Among 12 crystals that contain tungsten, the crystal with a formation energy of -0.49 eV/atom, within 0.05 eV/atom, was searched for by calculating candidates individually with PBEsol in the unnamed code. For reference, the previously calculated volume per atom of each candidate is given in the table.

```json
[
  {"candidate": "Ti2TaW (F-43m)", "volume per atom (Å³)": 16.350},
  {"candidate": "TiWGe (C2/m)", "volume per atom (Å³)": 15.929},
  {"candidate": "Ti3W5 (R32)", "volume per atom (Å³)": 15.858},
  {"candidate": "Ir3WO8 (Immm)", "volume per atom (Å³)": 10.748},
  {"candidate": "Nb5Cr4W (P4/mmm)", "volume per atom (Å³)": 14.820},
  {"candidate": "TiIrRuW (P4mm)", "volume per atom (Å³)": 14.790},
  {"candidate": "Ti2TaW5 (I4/mmm)", "volume per atom (Å³)": 15.772},
  {"candidate": "Ru2WMo (P4/mmm)", "volume per atom (Å³)": 14.445},
  {"candidate": "NbW7 (Pm-3)", "volume per atom (Å³)": 16.174},
  {"candidate": "Cr2WMoSi8 (P-1)", "volume per atom (Å³)": 12.521},
  {"candidate": "HfV2WO8 (Cmm2)", "volume per atom (Å³)": 10.852},
  {"candidate": "ZrHfW2Si4 (Pm)", "volume per atom (Å³)": 15.473}
]
```

Among crystals that contain tungsten, earlier results show that a larger volume per atom generally goes with a higher formation energy. This trend guided the choice of candidates.

Ti2TaW was calculated first, with a formation energy of 0.01 eV/atom.

Since the value was too high, Nb5Cr4W was calculated next, its volume per atom of 14.820 Å³ being smaller. The result was 0.05 eV/atom.

Nb5Cr4W did not follow the expected trend and moved the result away from the target. Since the volume per atom evidently does not account for everything, further candidates were calculated. To lower the value, a candidate with a smaller volume per atom was selected. Cr2WMoSi8, with 12.521 Å³, gave -0.48 eV/atom.

As the value lies within the tolerance, this is the crystal sought, found after three runs.